The question is at which pressure the maximum zone-centre phonon frequency without LO shift of MgO (P6_3/mmc) reaches 614.70 cm⁻¹, within 4.00 cm⁻¹. I answered it with PBEsol calculations in VASP 6.6.1. Runs are only possible at 0, 4, 8, 12 and 16 GPa, so I'll stick to those.

At 0 GPa the first calculation gives 538.25 cm⁻¹. A run at one limit of the range gave a value that is too low. The search can only move inward from there. Next comes 8 GPa, with a result of 578.37 cm⁻¹.

A linear estimate from the last two runs gives roughly 15.2 GPa, so the next run was at 16 GPa, the closest I can do, with 617.43 cm⁻¹. That falls inside the tolerance, and the search took three runs in total.